The Fermi velocity of ZrAgTeSe (R3m) and the pressure needed to reach a given value

The question for ZrAgTeSe (R3m) is this: at which pressure does its Fermi velocity come to 4.227 ×10⁵ m/s, within 0.030 ×10⁵ m/s? Calculations with PBEsol in VASP 6.6.1 will tell us. We should keep in mind that runs are possible only at 0, 2, 4, 6 and 8 GPa.

The search opens with a run at 0 GPa, which gives 3.961 ×10⁵ m/s. A value that is too low at an end of the range tells us which way to go, since settings exist on one side only. The next step is 2 GPa, and this run gives 4.098 ×10⁵ m/s.

By a linear estimate from the last two runs, the target should lie at about 3.9 GPa. The run at 4 GPa, the nearest setting available, gives 4.246 ×10⁵ m/s. That falls within the tolerance, so no further runs are needed, and the search is complete after three runs.